The task is to find which of 10 crystals that contain fluorine has a volume per atom of 19.81 Å³, within 0.30 Å³. The volume per atom is calculated for one candidate at a time, with SevenNet-0 in SevenNet.

Each candidate's mean atomic mass is given in the following table.

```
candidate    structure  mean atomic mass (u)
CoNiF4            Cmmm                 32.27
Ca3ZnF8          Pm-3m                 28.13
MgZnGa4N4F4      F-43m                 35.76
Cd3Br4F2        I4/mmm                 77.20
KSrSiO3F         P-6m2                 31.69
AlH2F           P4/mmm                 12.00
K2ZnCdF6        P4/mmm                 37.00
CsNaBeF4          P6_3                 34.41
Ba3PbF8          Pm-3m                 64.26
NaAgH2F4          C2/m                 26.11
```

Earlier results cover crystals that contain fluorine. In them, a larger volume per atom usually accompanies a higher mean atomic mass. That trend guides which candidate comes next.

The first candidate is NaAgH2F4. Its volume per atom comes out at 13.38 Å³.

That is too low. The next candidate has a higher mean atomic mass. It is K2ZnCdF6, with a mean atomic mass of 37.00 u. It gives 16.12 Å³.

The result is below the target. So a crystal with a higher mean atomic mass comes next: Ba3PbF8, at 64.26 u. It yields 19.91 Å³.

The match is found. The search ends here, after three runs.